This search asks at which share of P replaced by C the density of MoP (WC type) reaches 8.2 g/cm³, within 0.1 g/cm³. PET-OMAD-S calculations in UPET 0.3.1 answer it. A run is possible at 0, 33.3, 66.7 and 100 %, and at no setting in between or beyond.

A first run at 0 % returns 7.5 g/cm³. The search opens at the extreme setting, and the result falls short of the target. Settings on one side are all that is left, and the next run, at 33.3 %, yields 7.8 g/cm³. A straight line through the last two runs reaches the target at about 78 %. The nearest available setting is 66.7 %, which gives 8.2 g/cm³. This lies within the tolerance, so the search stops.